Among 17 crystals that contain cadmium, one is sought whose Debye temperature lies within 20.00 K of 485.98 K. Each candidate is calculated in turn with MACE-MPA-0 in MACE.

Known mean atomic mass of the candidates:

```
candidate            structure  mean atomic mass (u)
SrLi8CdB4O12              P2/m                 18.88
MnCd3O4                  Pm-3m                 57.02
V2MnCdO7                    C2                 34.66
Cd4As2Se                 P-6m2                 96.92
MgZnCd2Te3Se                P1                 97.03
Mg2ZnCdO4               P4/mmm                 36.30
MgZn3Cd2O6                  Cm                 45.10
LiCdH2                  P4/mmm                 30.34
CdBi2O6                 Pmn2_1                 69.60
Ca4CdO5                   Immm                 35.27
CdPbO3        cubic perovskite                 73.52
CdTe                 NiAs type                120.00
Cd8TeSe3S4                P3m1                 87.00
Cd6Sb3As                  R-3m                111.47
MnZn2CdO4                   Pm                 45.26
MgCdSe2O8                 C2/m                 35.22
CaZn2CdO4                 P3m1                 43.41
```

Within crystals that contain cadmium, the mean atomic mass and the Debye temperature have so far tended to move in opposite directions, those with a higher mean atomic mass mostly having a lower Debye temperature. This informs the selection.

The search starts with CdPbO3, which gives 263.08 K.

Below target. Next: SrLi8CdB4O12, lower mean atomic mass (18.88 u). Result: 491.03 K.

The crystal sought has thus been found, and the search is complete.